# Finding the pressure that gives LiNbO3 (R-3c) a target volume per atom

Calculations with PBE in Quantum ESPRESSO are used to find out at which pressure the volume per atom of LiNbO3 (R-3c) equals 10.233 Å³, to within 0.050 Å³. Only the settings 0, 5, 10 and 20 GPa can be computed.

The first run, at 5 GPa, gives 10.519 Å³. A result that is too high can be corrected with a known relation, namely that pressure lowers the volume per atom. Following it, the search continues at 20 GPa, which gives 9.764 Å³. The last two results define a straight line that reaches the target at about 10.7 GPa. Since the closest setting available is 10 GPa, the next run uses it and gives 10.233 Å³. The target of 10.233 Å³ is reached at 10 GPa, where the result is 10.233 Å³.